# Search over biaxial strain in the (0001) plane for a target birefringence of ZnCO3 (R-3c)

The birefringence of ZnCO3 (R-3c) was to be brought to -0.269, within 0.001, by choice of the biaxial strain in the (0001) plane. The runs used PBEsol in the unnamed plane-wave code. The set of settings was fixed in advance at -0.8, 0, +0.8 and +1.6 %, so runs could be made at these values only.

The search began at 0 %, which gave -0.252.

Too high so far. One run alone could not show the direction, and a second was made at +1.6 %, with -0.269. That met the target of -0.269 within the tolerance, so the search stopped.